The question here is at which share of As replaced by Sb the formation energy of Al4As3P (P-43m) reaches -0.456 eV/atom, within 0.020 eV/atom. We answer it with PET-OMat-S+D3(BJ) calculations in UPET 0.3.1. The available settings are limited to 0, 33.3, 66.7 and 100 %.

Starting at 100 %, the result is -0.147 eV/atom.

The first run already used a setting at one end of the range, and its result came out too high. That leaves only the settings on one side, so the next run uses 66.7 %, which gives -0.229 eV/atom.

The change helped but fell short, so we continue in the same direction to 33.3 %, which yields -0.327 eV/atom.

We are heading in the right direction, just not far enough yet. At 0 % the result is -0.448 eV/atom.

This lies within the tolerance around the target of -0.456 eV/atom, and the search stops after four runs.